At what pressure does the change in volume per atom of NaLaSn2O6 (Fm-3m) reach -3.0 %, within 0.2 %? Calculations with SevenNet-0+D3(BJ) in SevenNet were used to find out. Calculations are available only at the following settings: 2.5, 5, 7.5 and 10 GPa.

The first run, at 10 GPa, gives -5.4 %. The first run sat at one end of the available settings and its value came out too low. That leaves only the settings on one side, so the next run uses 7.5 GPa, which gives -4.3 %. From the last two runs, a linear estimate places the target at about 4.5 GPa. At 5 GPa, the closest available setting, the result is -3.0 %. With -3.0 % at 5 GPa, the target of -3.0 % is met. In total the search used three runs.